We calculate the minimum optical phonon frequency of 11 crystals with the half-Heusler structure one after another, with PET-OMat-S+D3(BJ) in UPET, until one lands within 6.0 cm⁻¹ of 217.4 cm⁻¹.

Each candidate already has a calculated volume per atom. The values are these:

```
candidate  volume per atom (Å³)
TiCoAs                    14.16
LiInC                     12.83
TiPtSi                    16.52
LiZnP                     14.95
HfPtGe                    19.11
TiNiSn                    16.87
TaFeSb                    17.06
LiTlC                     13.96
LiCdP                     18.23
ZrNiSn                    18.62
ZrPtGe                    19.34
```

The choice follows a trend seen in earlier results for crystals with the half-Heusler structure. Those with a larger volume per atom mostly have a lower minimum optical phonon frequency.

The first calculation treats TiCoAs and yields 261.7 cm⁻¹. Since the value is too high, we choose TiPtSi, whose volume per atom is larger at 16.52 Å³. Its result is 265.8 cm⁻¹. The rule of thumb fails for TiPtSi, whose result lies further from the target. Other factors than the volume per atom matter too. Since the value is too high, we choose LiCdP, whose volume per atom is larger at 18.23 Å³. Its result is 219.9 cm⁻¹. This crystal is the one the search looks for, and the search ends after three runs.